# Screening crystals that contain oxygen for a given effective electron mass

The aim is to find which of 8 crystals that contain oxygen has an effective electron mass of 0.620 mₑ, within 0.008 mₑ. The effective electron mass is calculated for one candidate at a time, with PBEsol+U in SIESTA 5.4.2. Structural relaxation preceded these calculations and was done with LDA. Earlier calculations give the band gap of every candidate. These values are collected in the table below.

| candidate | structure | band gap (eV) |
|---|---|---|
| SrTiSeO2 | Pmm2 | 1.6 |
| NbInPb2O6 | P4/mmm | 0.9 |
| CaTiSeO2 | Pmm2 | 1.7 |
| TaSbO5 | Pm | 1.2 |
| MgP2O6 | C2/m | 5.1 |
| BaTiO3 | cubic perovskite | 2.2 |
| Li2TaSbO6 | R3 | 3.1 |
| InPb2SbO6 | P4/mmm | 0.7 |

Earlier results for crystals that contain oxygen point to a relation between band gap and effective electron mass. A larger band gap mostly comes with a larger effective electron mass. The search is guided by this relation.

SrTiSeO2 is calculated first. The result is 0.539 mₑ.

A result that is too low calls for a larger band gap. The candidate BaTiO3 has 2.2 eV. It yields 0.615 mₑ.

The result meets the target of 0.620 mₑ within the tolerance. This crystal is the one sought, and the search ends after two runs.